Using CP2K with PBE, 8 crystals that contain cobalt are screened one at a time for a density of states near the Fermi level of 0.25 states/eV per atom, within 0.03 states/eV per atom.

Known values of the mean nearest-neighbour distance, from earlier calculations, are as follows.

\begin{tabular}{lrr}
\hline
candidate & structure & mean nearest-neighbour distance (Å) \\
\hline
TaCo2Ir & P4/mmm & 2.638 \\
CoSi & Pmmn & 2.347 \\
CoPdRuSi6 & Imm2 & 2.346 \\
CoSi2 & I4/mmm & 2.346 \\
FeCo & WC type & 2.499 \\
TiAlCoMo & Pmmm & 2.604 \\
NbAlCoRh & P4mm & 2.554 \\
CoIr2Si6 & P-3m1 & 2.381 \\
\hline
\end{tabular}

Within crystals that contain cobalt, the mean nearest-neighbour distance and the density of states near the Fermi level have tended to rise together: those with a larger mean nearest-neighbour distance mostly have a higher density of states near the Fermi level. This informs the choice.

A first calculation for CoSi returns 0.53 states/eV per atom.

Next, CoPdRuSi6, picked for its smaller mean nearest-neighbour distance of 2.346 Å because the last value was too high. It returns 0.23 states/eV per atom.

The crystal meets the requirement, so no further candidates are checked. Total: two runs.